The aim of this experiment is to find the biaxial strain in the (100) plane at which FeNi (P4/mmm) has a maximum atomic spin moment of 2.829 μB, with a tolerance of 0.004 μB. The runs use r2SCAN in VASP 6.6.1. The structures used here had been relaxed beforehand with a different method, PBEsol. Calculations are available only at the following settings: -1.5, 0, +1.5 and +3 %.

The first run, at 0 %, gives 2.859 μB. A second run at +1.5 % is needed, as the value is too high and one point alone cannot show which way to go. It yields 2.888 μB. A straight line through the last two runs reaches the target at about −1.6 %. The nearest available setting is −1.5 %, which gives 2.830 μB. That is within the tolerance, and no further run is needed.

For reference, every run from the steps above is collected here in the order it was made.

```
strain (%),max. spin moment of an atom (μB)
0,2.859
1.5,2.888
-1.5,2.830
```